The mean nearest-neighbour distance of SiSn (Fmmm) is to be brought to 2.500 Å, within 0.002 Å, by adjusting the biaxial strain in the (010) plane. Each run is a PET-OMat-S calculation in UPET. Results can be obtained at -3.6, -2.4, -1.2 and 0 % and at no other setting.

The first calculation, at 0 %, yields 2.537 Å. It is known that stretching a crystal usually moves its atoms apart. With the current value too high, the appropriate next setting is therefore -1.2 %, giving 2.525 Å. From the last two runs, a linear estimate puts the target at about -3.7 %. At -3.6 %, the nearest setting to this, the result is 2.499 Å. With 2.499 Å at -3.6 %, the result is within tolerance, and the search ends after three runs.